### Choice of biaxial strain in the (001) plane for a required mean nearest-neighbour distance in Ru2TeC (Pmn2_1)

The mean nearest-neighbour distance of Ru2TeC (Pmn2_1) depends on the biaxial strain in the (001) plane. Target: 2.1501 Å, tolerance 0.0005 Å. Each run is a PET-OMAD-S calculation in UPET 0.3.1. Runs are possible at -1.6, -0.8, 0, +0.8 and +1.6 % only.

We begin at 0 % and get 2.1415 Å.
The last result was too low. The next step follows because stretching a crystal usually moves its atoms apart. It is +1.6 %, which gives 2.1501 Å.
That meets the target of 2.1501 Å within the tolerance. No further runs are needed.